Which of the crystals of space group Cmm2 has the wanted volume per atom

We look for a crystal among 15 crystals of space group Cmm2 whose volume per atom is 9.6 Å³, to within 0.6 Å³. Candidates are calculated one by one with PBEsol in the unnamed code. Each candidate's mean atomic mass is known in advance and appears in the table below.

```
candidate	mean atomic mass (u)
TaWMo2	139
SiGe2SnO8	35
HfTi2NbO8	41
WSiGe2O8	40
HfTi2TaO8	49
BeCd3Se2S2	71
SiGePb2O8	54
HfTi2MoO8	42
HfTi2VO8	38
Hf2SiSnO8	53
Ta2MoO8	53
HfV2WO8	49
AlGa3As2N2	52
MgCd3Se2S2	73
Cs3Rb3IBr2Cl3	87
```

Among crystals of space group Cmm2, a higher mean atomic mass has mostly gone with a larger volume per atom in earlier results. We use this to pick the next candidate.

Starting with BeCd3Se2S2, we obtain 23.2 Å³. The value is too high, which points to a lower mean atomic mass. The next choice, SiGe2SnO8 at 35 u, yields 9.7 Å³. The search therefore ends with this crystal.